Which of 12 crystals that contain iodine has a band gap of 1.37 eV, within 0.10 eV? This is answered by calculating the band gap of one candidate at a time, with PBE+D3 in PySCF. Structural relaxation was done beforehand with PBE+D3(BJ), and the values here were calculated on those structures. The search uses the mean atomic mass of each candidate, already known and given in this table.

| candidate | structure | mean atomic mass (u) |
|---|---|---|
| Bi2SbAsS4I4 | Pm | 104.21 |
| SnPb3I8 | P2/m | 146.29 |
| LiGaI4 | P-4m2 | 97.38 |
| CdHgI2Br2 | P-4m2 | 121.10 |
| BaI2 | Pnma | 130.38 |
| Li2AlGaI8 | I-42m | 93.82 |
| BiSI | Pnma | 122.65 |
| BaI2 | P-62m | 130.38 |
| BaI2 | CdI2 type | 130.38 |
| BiAsS2I2 | Pmc2_1 | 100.30 |
| BiSbS2I2 | Pmc2_1 | 108.11 |
| AgI | P4/nmm | 117.39 |

For crystals that contain iodine, the mean atomic mass and the band gap have mostly risen together in earlier results. Those with a higher mean atomic mass tend to have a larger band gap, and this guides the choice. For the first candidate, SnPb3I8, the calculation gives 2.00 eV. The last result is too high, so a crystal with a lower mean atomic mass is next: BaI2 (Pnma), whose mean atomic mass is 130.38 u. It gives 3.54 eV. With BaI2 (Pnma), the result went the wrong way. This shows that the mean atomic mass is not the only factor, and the search continues from here. To bring the result down, the search picks a crystal with a lower mean atomic mass: BiAsS2I2 (100.30 u). It gives 1.35 eV. It matches the target of 1.37 eV, so the search ends here.